# Uniaxial strain along y as a control on the shortest interatomic distance of Ru (hcp)

Using r2SCAN in the unnamed plane-wave code, we look for the uniaxial strain along y that brings the shortest interatomic distance of Ru (hcp) to 2.585 Å, within 0.003 Å. We restrict the search to -5.91, -0.62, 0 and +1.08 %, since these are the only settings at which a run is possible.

We begin at 0 %, which gives 2.641 Å. So far the result is too high. We know that stretching a crystal usually moves its atoms apart. This points us to -0.62 %, and the run there gives 2.637 Å. That brings us closer without reaching the target. We go further, to -5.91 %, which gives 2.586 Å. This result meets the target within the tolerance, and the search ends.